# On the ionisation energy of films with (10-10) faces that contain sulfur and the search for a target value

Among 8 films with (10-10) faces that contain sulfur, we seek one with an ionisation energy of 4.4 eV within 0.1 eV. The ionisation energy is calculated for one candidate at a time with PBE in SIESTA. Previously calculated values of the band gap are available for all candidates and are reported in the table that follows.

```
candidate          crystal structure                    film  band gap (eV)
ZnS(10-10)                  wurtzite                  10.0 Å          2.563
NaS(10-10)                     P-62m                  17.6 Å          0.226
PbSnS2(10-10)                   R-3m                   3.6 Å          0.538
MgS(10-10)                    P6_3mc                  10.5 Å          0.183
Cd6TeSe2S3(10-10)               P31m                   6.5 Å          1.982
CdS(10-10)                  wurtzite                  14.3 Å          1.524
Zn4Se3S(10-10)                     –  14 Å, S at the surface          1.806
CdPbSeS(10-10)                P6_3mc                   3.6 Å          1.363
```

As earlier results for films with (10-10) faces that contain sulfur show, candidates whose band gap is larger usually have an ionisation energy that is higher as well. The search is steered by this trend. The first candidate is CdS(10-10), with a calculated ionisation energy of 5.9 eV. With the result too high, MgS(10-10) is selected for its smaller band gap (0.183 eV). Its calculated value is 4.0 eV. A straight line through the last two results places the target at a band gap of about 0.465 eV. Among the remaining candidates, PbSnS2(10-10) (0.538 eV) comes closest and gives 4.2 eV. The value lies below the target. The next candidate, CdPbSeS(10-10), has a larger band gap of 1.363 eV and gives 5.1 eV. The search ends without a crystal meeting the target of 4.4 eV. Given the computed values and the selection rule, a suitable crystal should have a band gap in the range 0.538 eV to 1.363 eV, yet no untried candidate lies in that range. The nearest value, 4.2 eV, was obtained for PbSnS2(10-10).